For 14 crystals of space group R3, the band gap is computed one by one with r2SCAN+rVV10 using the unnamed plane-wave code, until a value of 1.055 eV within 0.090 eV is found.

In the following table, the volume per atom known from earlier calculations is shown for each candidate.

```
candidate,volume per atom (Å³)
Co3Si4Ge,11.95
Hf3Te5Se,30.09
PdIClO8,14.23
Li2BiAsO6,10.70
ScFe2BiO6,11.66
AlGa5As6,22.54
Cr2SiGeTe6,28.14
MgZnGe2O6,9.71
ScRu2BiO6,11.76
PtIClO8,14.26
NaTaNbCuO6,11.28
NiIClO8,13.65
Mg2Zn3CdO6,12.34
Li2BiPO6,9.98
```

Earlier results for crystals of space group R3 show that a larger volume per atom mostly goes with a smaller band gap. This is used to guide the choice of candidates.

1. The first candidate is ScFe2BiO6, and its band gap comes out as 0.926 eV.
2. Too low a value calls for a smaller volume per atom, and Li2BiAsO6, with 10.70 Å³, is calculated next, yielding 2.223 eV.
3. The value exceeds the target. Next, NaTaNbCuO6 is chosen for its larger volume per atom (11.28 Å³), and 0.998 eV is obtained.

This is the crystal that was sought, and the search ends after three runs.